Finding the pressure that gives HfS2 (CdI2 type) a target band gap

At what pressure does the band gap of HfS2 (CdI2 type) come to 0.202 eV, within 0.040 eV? To find out, we ran PBEsol calculations in Elk 10.4.9 at several settings. The crystal structures used here had been relaxed beforehand with HSE06+D3. The settings open to us are 0, 2, 4 and 8 GPa, and no runs are possible in between.

A first run at 0 GPa comes out at 1.039 eV.

Since the extreme setting we began with gave a value that was too high, the search could only proceed in one direction. Running 2 GPa next gave 0.746 eV.

Fitting a straight line through the two most recent results gives about 5.7 GPa, and the nearest setting, 4 GPa, yields 0.519 eV.

Drawing a straight line through the last two results puts the target near 6.8 GPa, so we run at 8 GPa, the closest setting available, and get 0.182 eV.

The result is within the tolerance, which completes the search after four runs.